At which share of Ge replaced by Si does the density of TiNiGe (Pnma) reach 6.3 g/cm³, within 0.1 g/cm³? We answer this with SevenNet-l3i5 calculations in SevenNet 0.13.0. Runs are only possible at the following settings: 0, 25, 50, 75 and 100 %.

We start at 100 %, which gives 5.6 g/cm³.

Next came 50 %, which gave 6.4 g/cm³. It was chosen because the first run, made at the outermost setting, had produced a value that was too low, leaving only the settings on one side.

The result falls within the tolerance, which completes the search in two runs.

Interpolated between the runs, the exact target of 6.3 g/cm³ falls at approximately 56.3 %.